### Selecting one of the crystals that contain zinc by its band gap

Among 14 crystals that contain zinc, the aim is to find one whose band gap is 1.171 eV, within 0.100 eV. Each candidate is calculated in turn with HSE06 using VASP. The calculations start from structures that had already been relaxed with PBEsol.

The candidates and their known mean atomic mass are as follows:

| candidate | mean atomic mass (u) |
|---|---|
| MgZn2CdO4 (Ima2) | 41 |
| CaZnO2 (Cmmm) | 34 |
| Mg2Zn2SeS3 (P3m1) | 44 |
| ZnCd2Te3 (I-4m2) | 112 |
| Hf4Zn3SnO12 (Im-3) | 61 |
| Zn6Be2TeSeS6 (Pm) | 51 |
| MgZnHg2Se4 (C2) | 101 |
| ZnGaTlO4 (R3m) | 58 |
| ZnCd3Te4 (Cm) | 114 |
| ZnWSe4 (P-42_1m) | 94 |
| Ca2ZnN2 (I4/mmm) | 35 |
| BaZnAsF (P4/nmm) | 74 |
| MgZnTe2 (R3m) | 86 |
| MgZnFeH6 (F-43m) | 17 |

Earlier results for crystals that contain zinc show that those with a higher mean atomic mass mostly have a smaller band gap. This guides the choice of the next candidate. Starting with ZnGaTlO4, the band gap comes out at 1.924 eV. Too high, so BaZnAsF is tried next, with a higher mean atomic mass of 74 u. Its result is 1.071 eV. That matches the target of 1.171 eV, and the search stops with this crystal.